The question here is which of 13 crystals of space group Cm has a volume per atom of 22.931 Å³, within 0.900 Å³. The volume per atom is calculated with r2SCAN in VASP 6.6.1, for one candidate at a time. What is known in advance is the mean atomic mass of each candidate, set out below.

```
candidate    mean atomic mass (u)
CsGeBr2Cl                      80
GaIn4As5                       90
Ti3CrAlN5                      29
AlIn6As5N2                     80
Si5C7                          19
Ga4In2AsP5                     62
Y3Sc2Al3N8                     34
GaIn4Sb2As3                   100
MgGeO3                         29
VW3MoC4N                       76
Sc3AlGa3N7                     34
Ge2Sb2Te5                     114
Sc2Cd3SnO8                     48
```

The candidates are chosen with a rule drawn from earlier results for crystals of space group Cm, in which those with a higher mean atomic mass have mostly shown a larger volume per atom.

A first calculation, for MgGeO3, gives 10.731 Å³.

As the last result is too low, we move to Ga4In2AsP5, whose mean atomic mass is higher at 62 u, and obtain 22.378 Å³.

That agrees with 22.931 Å³ within the tolerance, so this crystal is the one we were looking for.